# Finding a chosen electron affinity among films that contain sodium

Target: an electron affinity of 1.3 eV, within 0.1 eV, for one of 10 films that contain sodium. Calculations are done one at a time with HSE06@PBE in GPAW 26.7.0. Structures used here were first relaxed at the r2SCAN level.

Earlier calculations give the band gap of each candidate:

| candidate | crystal structure | film | band gap (eV) |
|---|---|---|---|
| NaLaO2(11-20) | R-3m | 7.2 Å | 3.75 |
| NaBiF4(11-20) | R-3m | 4.0 Å | 6.02 |
| RbNaF2(110) | P4/mmm | 7.9 Å | 6.33 |
| NaBrO3(001) | P2_13 | 13.3 Å | 6.20 |
| NaYS2(11-20) | R-3m | 8.0 Å | 3.58 |
| NaLaTe2(10-10) | R-3m | 4.0 Å | 1.69 |
| NaReO4(001) | I4_1/a | 8.7 Å | 5.23 |
| Na4ZnCdS4(001) | I222 | 5.4 Å | 3.19 |
| NaCNO(11-20) | R3m | 8.6 Å | 5.85 |
| NaCl(001) | rock salt | 14.0 Å | 6.40 |

Among films that contain sodium, a larger band gap mostly goes with a smaller electron affinity, according to earlier results. The choice follows this.

Beginning with NaReO4(001) gives 4.0 eV.

The result is above target. Next comes NaCl(001), whose band gap is larger at 6.40 eV, and it gives 1.3 eV.

Close enough to 1.3 eV, so this crystal is the answer. Stopped after two runs.